**Identification of a crystal of prescribed volume per atom among crystals of space group Cm**

Among 12 crystals of space group Cm, a crystal with a volume per atom of 11.69 Å³ (tolerance 0.80 Å³) is sought. Candidates are calculated one after the other with PBE using the unnamed plane-wave code.

The mean atomic mass of each candidate is already known and is listed below.

```
candidate    mean atomic mass (u)
InP                         72.90
Sn4SeS3                     81.25
GeSb2Te4                   118.08
Al3WB2                      47.73
MoH6                        14.57
TiSn2O6                     42.36
TaPtGe4                    111.09
NaAl2O3                     20.83
Zn5Ag2SiTe8                 99.47
Al2BN3                      17.80
Sc3Al13N16                  22.18
TaCl3F                      61.26
```

For crystals of space group Cm, a larger volume per atom has mostly been found together with a higher mean atomic mass in earlier results, and candidates are chosen on this basis.

A first calculation is made for MoH6, giving 7.87 Å³. Since the result is too low, a higher mean atomic mass is required. The candidate Sc3Al13N16 (22.18 u) gives 11.33 Å³. The target, 11.69 Å³, is met by this crystal, which is therefore the one sought.